**On the strain along [110] under uniaxial stress required for a given density of AlCuPt2 (P4/mmm)**

The aim is to find the strain along [110] under uniaxial stress at which the density of AlCuPt2 (P4/mmm) equals 14.162 g/cm³, within a tolerance of 0.010 g/cm³. The calculations use MACE-MPA-0 in MACE 0.3.16. The set of settings at which calculations were possible is limited to -1.5, 0, +1.5 and +3 %.

The search begins at −1.5 %, where the value obtained is 14.238 g/cm³. At this stage the result is too high. It is known that stretching a crystal usually lowers its density, and the search therefore moves to +1.5 %. This setting gives 14.097 g/cm³. Drawing a straight line through the two most recent results suggests about +0.1 %. The run is therefore made at 0 %, the nearest available setting, and yields 14.164 g/cm³. Since this agrees with the target of 14.162 g/cm³ to within the tolerance, the search concludes after three runs.

The following table gathers the runs described in this section, listed in the order in which they were performed.

| strain (%) | density (g/cm³) |
|---|---|
| −1.5 | 14.238 |
| 1.5 | 14.097 |
| 0 | 14.164 |